The aim is a lattice parameter b of 4.9891 Å for Zr2SiC (Pmc2_1), within 0.0040 Å, and the share of Zr replaced by Hf needed for it is determined by calculation (r2SCAN, the unnamed code). Runs are possible at 0, 25, 50, 75 and 100 % and at no other settings.

A first run was made at 25 %, giving 5.0493 Å. This value is too high, and from a single run the direction of the correction cannot be told, so a second run was made at 0 %. It gave 5.0663 Å. The next run was made on the other side, at 50 %, because the last step had gone the wrong way. It gave 5.0328 Å. The direction of the last step was correct, but it did not go far enough. At 100 %, further on, 4.9898 Å was obtained. The value is accepted, since it falls within the tolerance of the target. The search ends after four runs.